# The pressure at which Ni2Ge (P6_3/mmc) reaches the wanted mean nearest-neighbour distance

For Ni2Ge (P6_3/mmc), we want a mean nearest-neighbour distance of 2.363 Å (within 0.001 Å) and ask which pressure gives it. Calculations with PBEsol in SIESTA 5.4.2 were used to find out. Our choice was restricted to the settings we could actually run, which were 0, 1.5, 3, 4.5 and 6 GPa.

The first run, at 6 GPa, gives 2.351 Å. So far the value is too low. We know that pressure usually brings the atoms closer together, so the next step was 4.5 GPa, which gave 2.356 Å. Following a straight line through the two latest points, the target should be at roughly 2.4 GPa. At 3 GPa, the closest setting available, we get 2.361 Å. We moved in the right direction, just not far enough. Going on to 0 GPa gives 2.372 Å. The target falls between what we got at 0 GPa and at 3 GPa. We therefore ran 1.5 GPa, between the two, and got 2.366 Å. So the search ends without a match. The results for the neighbouring settings 1.5 GPa and 3 GPa bracket 2.363 Å, but both are outside the tolerance. We report 3 GPa, which is closest with 2.361 Å. A straight-line estimate between the two gives about 2.4 GPa.